## Screening of crystals that contain silicon for a target shear modulus

The task was to find which of 16 crystals that contain silicon has a shear modulus of 67 GPa, within 5 GPa. The shear modulus was calculated for one candidate at a time with PBEsol in GPAW 26.7.0. The table below records the volume per atom of each candidate, as obtained in earlier calculations.

| candidate | volume per atom (Å³) |
|---|---|
| In2CdSiAs4 (I-42m) | 25.821 |
| CdCuAgSiSe4 (I-4) | 23.420 |
| SiGeSn2Se4S4 (C2) | 26.721 |
| SiGe3 (P-4m2) | 22.178 |
| Si2Ge3Sn (Cm) | 23.627 |
| Mg8SiSn3 (Pm-3m) | 24.291 |
| SrSi2 (P4_132) | 22.893 |
| Nb4Co4Si3Ge (P-43m) | 14.582 |
| NbSi2 (I4/mmm) | 14.500 |
| TiSiO4 (Cmmm) | 9.178 |
| TiSiC2 (R3m) | 11.632 |
| SnSiO4 (F-43m) | 22.483 |
| Mo2SiGe3 (Amm2) | 14.454 |
| Si5Sn3 (Cmm2) | 24.887 |
| Mn3Si (Cu3Au type) | 11.180 |
| HfPtSi (half-Heusler) | 18.440 |

Among crystals that contain silicon, earlier data showed volume per atom and shear modulus mostly moving in opposite directions: a larger volume per atom usually meant a lower shear modulus. Candidates were picked accordingly.

1. The search started with Mn3Si, which gave 81 GPa.
2. With the result too high, the search moved to a larger volume per atom: TiSiC2 (11.632 Å³), which gave 64 GPa.

This crystal fulfilled the target, 67 GPa, and the search ended after two runs.